At which share of In replaced by Ga does the volume per atom of In3AsP2 (P4mm) come to 18.5 Å³, within 0.2 Å³? This was determined from PBE calculations in VASP. Only the settings 0, 33.3, 66.7 and 100 % are accessible in the present set of runs.

Starting from 33.3 %, we obtain 21.8 Å³. Being too high, the result alone does not indicate the way to go, so we tried 66.7 % next and obtained 20.1 Å³. The linear estimate from the last two runs is about 98 %. Choosing the nearest setting, 100 %, gives 18.6 Å³. The result agrees with the target of 18.5 Å³ within the tolerance, so the search stopped here.